Among 9 crystals that contain gallium, one is sought whose minimum direct gap lies within 0.1 eV of 1.0 eV. The minimum direct gap is obtained candidate by candidate from PBEsol calculations in Quantum ESPRESSO 7.5. For each candidate, the mean nearest-neighbour distance has already been calculated. The values are as follows.

```
candidate    structure  mean nearest-neighbour distance (Å)
AlGa2In2P5        Imm2                               2.4038
ScAl4GaN6         P3m1                               1.9148
Ga4AsP3          P-4m2                               2.3693
Ga5InAs3P3          Cm                               2.4005
Sc2GaInS6        P-6m2                               2.4819
Al4GaSb2As3      I-4m2                               2.5230
Al2GaN3           Imm2                               1.9010
AlGaCu2O4        P-3m1                               1.8728
YGaN2         I4_1/amd                               2.0447
```

For crystals that contain gallium, earlier calculations indicate that the minimum direct gap is mostly smaller where the mean nearest-neighbour distance is larger. The selection of candidates follows this trend.

The search begins with Sc2GaInS6, which gives 0.2 eV. The result falls short of the target. The next candidate is therefore Ga4AsP3, whose mean nearest-neighbour distance is smaller at 2.3693 Å, and it yields 1.4 eV. A linear estimate from the last two results places the target near a mean nearest-neighbour distance of 2.4068 Å. The closest remaining candidate is AlGa2In2P5, at 2.4038 Å, which yields 1.2 eV. The mean nearest-neighbour distance of the wanted crystal should lie between 2.4038 Å and 2.4819 Å, on the evidence of the results so far and the rule behind the search. No untried candidate is to be found there, so the search stopped after three runs. The nearest result was 1.2 eV, for AlGa2In2P5.